Among 12 crystals that contain platinum, one with a Debye temperature of 354.2 K, to within 9.0 K, is sought. Each candidate is calculated in turn with MACE-MPA-0 in MACE 0.3.16.

The table lists the volume per atom of each candidate from earlier calculations.

| candidate | structure | volume per atom (Å³) |
|---|---|---|
| Fe2NiPt | I4/mmm | 12.8 |
| Mg2Pt | antifluorite | 20.4 |
| CuPtMo6 | Pm-3 | 15.4 |
| MnCo2Ni2CuPt2 | P4/mmm | 12.8 |
| Pd5Pt3Si4 | P3m1 | 15.4 |
| CuPt8 | I4/mmm | 15.3 |
| NiPt3Si2Ge2 | Pm | 15.2 |
| CsRbPtCl6 | F-43m | 32.6 |
| Fe5NiPt2 | Cmmm | 13.0 |
| Fe3NiCuPt | Pm | 12.6 |
| CrPtSb2 | P-3m1 | 20.8 |
| LiAlPtSn | F-43m | 16.6 |

The choice among crystals that contain platinum is guided by earlier results. Within crystals that contain platinum, a larger volume per atom mostly comes with a lower Debye temperature.

The search starts with Fe5NiPt2, which gives 335.8 K. The result falls short of the target. Fe3NiCuPt, whose volume per atom is smaller at 12.6 Å³, follows and gives 349.6 K. This is the crystal that was looked for, and the search ends.